Sought here is the pressure that gives Pr2MgSnO6 (P4/mmm) a density of 7.361 g/cm³ within 0.020 g/cm³. The values come from PBEsol in VASP 6.6.1. Runs are possible only at 0, 2.5, 5 and 10 GPa.

First run: 0 GPa, giving 6.991 g/cm³.

It is known that pressure raises the density. With the current value too low, that points to 2.5 GPa, and the run there gives 7.093 g/cm³.

By a linear estimate, the target lies at about 9.1 GPa. Running at the nearest setting, 10 GPa, yields 7.375 g/cm³.

This falls within the tolerance, so the search for 7.361 g/cm³ ends with three runs.